This search looked among 9 crystals that contain indium for one with a mean nearest-neighbour distance of 2.173 Å, within 0.040 Å. Candidates were calculated one after another using revPBE in SIESTA.

Known values of mean atomic mass for the candidates are listed below.

| candidate | structure | mean atomic mass (u) |
|---|---|---|
| GaInSbAs | R3m | 95.31 |
| InPN2O | Cm | 37.96 |
| InNi2 | P6_3/mmc | 77.40 |
| InBN2 | P3m1 | 38.41 |
| InAgAu2Sn | P3m1 | 147.07 |
| GaInSb2 | P3m1 | 107.02 |
| ScInN2 | P4/mmm | 46.95 |
| LaInBi | I4_1md | 154.24 |
| InAgPCl | P3m1 | 72.28 |

Earlier results for crystals that contain indium showed that those with a higher mean atomic mass mostly had a larger mean nearest-neighbour distance. This guided the choice of candidates.

1. The search started from InAgPCl, which gave 2.536 Å.
2. Since the value was too high, InBN2 was calculated next, as its mean atomic mass of 38.41 u was lower. The result was 1.730 Å.
3. The straight line through the two latest results met the target at a mean atomic mass of about 57.03 u, and ScInN2 (P4/mmm), at 46.95 u, was the nearest candidate left. It gave 2.319 Å.

No crystal was found. Over three runs, the computed values, together with the search rule, narrowed the expected mean atomic mass to the range from 38.41 u to 46.95 u. No untried candidate lay in this range. The closest computed value was 2.319 Å, for ScInN2 (P4/mmm).